Search over the biaxial strain in the (001) plane for ScInSe3 (I-4m2), target mean nearest-neighbour distance 2.5923 Å, tolerance 0.0020 Å. Method PET-OMAD-S, program UPET 0.3.1. The calculations can be done at -3, -1.5, 0, +1.5 and +3 % and at no other settings.

First run at 0 %: 2.6037 Å. Value too high at this point. Because stretching a crystal usually moves its atoms apart, the correction points toward -1.5 %. Run at -1.5 %: 2.5928 Å. The target was 2.5923 Å, and this result is within tolerance. Done.